## Finding the strain along [010] under uniaxial stress at which Ti2W5 (C2/m) reaches a target volume per atom

Calculations with r2SCAN in VASP 6.6.1 were used to determine the strain along [010] under uniaxial stress at which Ti2W5 (C2/m) attains a volume per atom of 15.90 Å³, within 0.01 Å³. Within this study, runs can be made at -1.6, -0.8, 0, +0.8 and +1.6 % and at no other setting.

Our initial setting of 0 % gives 15.99 Å³.

At this stage the result was too high. It is known that stretching a crystal usually gives it more volume, so −1.6 % was chosen next, giving 15.90 Å³.

The result agrees with the target of 15.90 Å³ within the tolerance, so the search stopped here.